# Screening crystals that contain germanium for a target minimum direct gap

Among 15 crystals that contain germanium, a crystal with a minimum direct gap of 1.2 eV, within 0.1 eV, was sought. Candidates were calculated one after another using optB88-vdW in CP2K 2026.2. All structures used here had been relaxed beforehand with PBE.

The candidates and their known mean atomic mass were as follows.

```
candidate	structure	mean atomic mass (u)
Zr2HfGeO8	P-4m2	46.8
SiGe4	C2/m	63.7
Ge5SnN8	I-4	42.4
ZnGeN2	Pna2_1	41.5
Si2Ge	Cm	42.9
Si3Ge3N8	R3	29.6
In2Ge2O7	C2/m	44.3
TiGe2O6	C2	32.1
Ti2Pt2SiGe	P-4m2	97.8
Si13Ge	R3m	31.3
Zn2GeSnO6	R3	41.8
SiGe5N8	I-4	35.9
Ge2SnTeSe2	P3m1	91.6
GeSn2Te3	P-3m1	115.5
GeO2	P4_12_12	34.9
```

Among crystals that contain germanium, a higher mean atomic mass had mostly gone with a smaller minimum direct gap in earlier results, and the choice was guided by this.

Starting with Si2Ge, the result was 0.5 eV. To bring the value up toward the target, Si3Ge3N8 was taken next for its lower mean atomic mass of 29.6 u. The result was 3.0 eV. A straight line through the last two results put the target at a mean atomic mass of about 39.2 u. Of the remaining candidates, ZnGeN2 came nearest, with 41.5 u, and it gave 1.8 eV. To bring the value down toward the target, Ge5SnN8 was taken next for its higher mean atomic mass of 42.4 u. The result was 1.2 eV. With a result within the tolerance around the target of 1.2 eV, this crystal was taken as the match after four runs.